The aim is to find, among 11 crystals of four elements, a crystal whose minimum direct gap is within 0.090 eV of 3.340 eV. Each candidate is calculated in turn with PW91 in SIESTA. The formation energy of each candidate, known from earlier calculations, is listed below.

| candidate | formation energy (eV/atom) |
|---|---|
| Sc2AlBiO6 (R32) | -2.6902 |
| HfSnPb2O6 (R3m) | -2.0818 |
| La4Se3S2O2 (Amm2) | -2.2187 |
| Sr2TiSnO6 (P4/mmm) | -2.7654 |
| Ba2TiPbO6 (Fm-3m) | -2.4895 |
| Sr3LiNbO6 (R-3c) | -3.0269 |
| CaZrAl2O6 (P4/mmm) | -3.1592 |
| Sr2ZrTiO6 (P4/mmm) | -3.3431 |
| SrCaZr2O6 (P4/mmm) | -3.3640 |
| Mg4TeSe2S (Pmm2) | -1.2411 |
| MgSc4ZnO8 (F-43m) | -3.2464 |

Since earlier results for crystals of four elements show that a higher formation energy mostly goes with a smaller minimum direct gap, the choice follows this trend.

1. La4Se3S2O2 comes first and gives 0.995 eV.
2. This is too low, so a crystal with a lower formation energy follows: Sr2ZrTiO6 (-3.3431 eV/atom), which gives 2.147 eV.
3. The value falls short of the target, so SrCaZr2O6, with a lower formation energy of -3.3640 eV/atom, comes next and gives 3.285 eV.

This result is within tolerance of the target, so this is the crystal sought.